Target: a band gap of 7.056 eV for NaLiB2O4 (I-4), within 0.020 eV. Setting varied: pressure. Method: PBE in ABINIT 10.8.3. Keep in mind that the calculations are available at 0, 1.5, 3, 4.5 and 6 GPa and at no other settings.

Run 1 is at 0 GPa and yields 6.754 eV. We began at the edge of the range of settings, and the value fell short. The search can only continue on the remaining side, and the next candidate is 1.5 GPa, giving 6.856 eV. The last two runs suggest, by a straight line, a setting of about 4.4 GPa. At 4.5 GPa, the closest available, the result is 7.053 eV. This is acceptably close to the target of 7.056 eV, so the search is complete.